Goal: among 15 films that contain vanadium, a crystal with an ionisation energy of 6.956 eV (within 0.100 eV). Each candidate was run singly with r2SCAN in VASP.

Values of band gap from earlier calculations, one per candidate:

```
candidate      crystal structure    film  band gap (eV)
TaVO5(010)                P2_1/m   7.5 Å          1.985
NbVO4(110)                I4_1md   7.0 Å          0.454
NbVO5(010)                    Cm   9.2 Å          2.070
LuVO4(001)                I4_1/a   5.5 Å          3.355
MgV2O6(010)                 C2/m   6.9 Å          3.073
V2Zn2O7(110)                C2/m  15.1 Å          2.530
YVO4(001)                 I4_1/a   8.3 Å          3.083
Li2VO2F(110)                C2/m   7.9 Å          0.638
BiVO4(110)              I4_1/amd  10.3 Å          2.781
NbVBi2O8(100)              I-4m2  11.1 Å          2.881
VO2(001)                P4_2/mnm   4.2 Å          0.295
V2O5(100)                   Pmmn   8.8 Å          1.836
V2Mn2O7(010)                C2/m   4.3 Å          0.981
V2CdO6(010)                 C2/m   5.4 Å          2.964
VGe2Sb(11-20)                R3m   3.6 Å          0.397
```

Earlier results for films that contain vanadium showed that those with a larger band gap mostly had a higher ionisation energy. This guided the choice of candidates.

1. A first calculation on NbVBi2O8(100) gave an ionisation energy of 7.515 eV.
2. The last result was above the target. Next was V2Zn2O7(110), chosen for its smaller band gap of 2.530 eV, and it gave 7.732 eV.
3. The run on V2Zn2O7(110) did not follow the rule of thumb and took the result away from the target. Other factors besides the band gap were at work. The search went on. To bring the value down toward the target, a smaller band gap was tried: TaVO5(010), at 1.985 eV, which gave 6.946 eV.

That matched the target of 6.956 eV within the tolerance, and the search among crystals stopped here.